For Si3GeSnC3 (Cm), the strain along [100] under uniaxial stress is varied until the density comes to 4.645 g/cm³ within 0.004 g/cm³. Method: PBEsol, program: VASP. Calculations can be carried out at 0, +1, +2 and +3 % and at no other settings.

Starting at 0 %, a value of 4.697 g/cm³ is found.

Because stretching a crystal usually lowers its density, and the value obtained so far is too high, the search was moved to +1 %. This run gave 4.670 g/cm³.

The linear estimate is about +1.9 %. Nearest setting: +2 %. Result: 4.643 g/cm³.

This is within the tolerance, and the search ends.